The question was at which pressure the lattice parameter b of ZrTi2Pb3O9 (Cmmm) reached 16.869 Å, within 0.010 Å. It was answered with PBEsol calculations in the unnamed plane-wave code. Runs were available for 0, 2, 4, 6 and 8 GPa, and only for these.

A first run was made at 0 GPa. It gave 16.936 Å.

It is known that pressure usually shortens the lattice parameters. With the value too high, 4 GPa was chosen next and gave 16.804 Å.

The straight line through the last two points crossed the target at about 2.0 GPa. At 2 GPa, the nearest setting, the result was 16.868 Å.

This was within the tolerance, and the search ended after three runs.

Every run mentioned above appears in the table that follows, ordered as it was carried out.

| pressure (GPa) | b (Å) |
|---|---|
| 0 | 16.936 |
| 4 | 16.804 |
| 2 | 16.868 |